The aim is to find the biaxial strain in the (10-10) plane at which the density of Li9P2N (R-3m) reaches 1.24 g/cm³, within 0.01 g/cm³. Calculations with PBEsol in VASP answer this. The available runs cover the settings -3, -1.5, 0, +1.5 and +3 %. No other setting can be run.

Starting at 0 %, the calculation returns 1.18 g/cm³.

It is known that stretching a crystal usually lowers its density. With the current value too low, this fixes the side on which the next setting lies. The run at -3 % gave 1.24 g/cm³.

The target was 1.24 g/cm³, and this result lies within the tolerance. The search therefore ends.